### Sifting through crystals that contain carbon in pursuit of a given longitudinal speed of sound

Which of 12 crystals that contain carbon has a longitudinal speed of sound of 10.7 km/s, to within 0.2 km/s? To find out, the longitudinal speed of sound is calculated for one candidate at a time with PET-MAD-S 1.6 in UPET 0.3.1.

For each candidate, the mean nearest-neighbour distance has already been calculated. Those values are as follows.

| candidate | mean nearest-neighbour distance (Å) |
|---|---|
| Ti3VC4 (I4/mmm) | 2.1367 |
| TaSi2C3 (P3m1) | 1.9216 |
| NbMoSi3C5 (Cm) | 1.9249 |
| Sn5C3 (P-43m) | 2.3255 |
| Hf3MoC4 (R-3m) | 2.2630 |
| Ta4MoC5 (R-3m) | 2.2137 |
| AlRuWC (P-6m2) | 2.2408 |
| TaNb2C3 (Immm) | 2.2244 |
| NbMoCN (R3m) | 2.1555 |
| Ti3CN2 (P-3m1) | 2.1215 |
| TaNbC2 (Pm) | 2.2236 |
| TiSi4C5 (Imm2) | 1.8973 |

Looking at earlier results for crystals that contain carbon, a larger mean nearest-neighbour distance generally comes with a lower longitudinal speed of sound. This trend, limited to crystals that contain carbon, shapes the search.

For TaNb2C3, the first crystal calculated, the longitudinal speed of sound is 6.3 km/s. To bring the value up, the next choice has a smaller mean nearest-neighbour distance: TiSi4C5, at 1.8973 Å, giving 10.6 km/s. This is the crystal being sought, so the search ends here.